# Screening crystals of space group Cm by maximum atomic spin moment

We look for a crystal with a maximum atomic spin moment of 4.369 μB, give or take 0.100 μB, among 14 crystals of space group Cm. Each candidate is calculated in turn with PBE in SIESTA 5.4.2. The table below gives the volume per atom for each candidate, taken from earlier calculations.

| candidate | volume per atom (Å³) |
|---|---|
| Fe3NiC4 | 8.296 |
| HfCrCN | 10.652 |
| Fe3NiP4 | 11.448 |
| Cs2Fe2I3Cl3 | 34.908 |
| HfTiNbVO8 | 12.751 |
| TiCrCN | 9.366 |
| ZnCoO2 | 12.138 |
| HfTiV2O8 | 12.292 |
| MnH4BrClO2 | 14.510 |
| Ta2AlCo8Ir | 12.366 |
| Cd2FeAgTe4 | 33.372 |
| ZrCrCN | 10.790 |
| MgMnS2 | 18.214 |
| Ba2FeNiF8 | 15.423 |

For crystals of space group Cm, earlier calculations show that the maximum atomic spin moment is mostly larger where the volume per atom is larger. We made use of this trend when choosing candidates. The first candidate is TiCrCN, and its maximum atomic spin moment comes out as 1.908 μB. The last result falls short, so we go to MgMnS2, where the volume per atom is larger (18.214 Å³). The calculation gives 4.402 μB. That matches the target of 4.369 μB, and the search stops after two runs.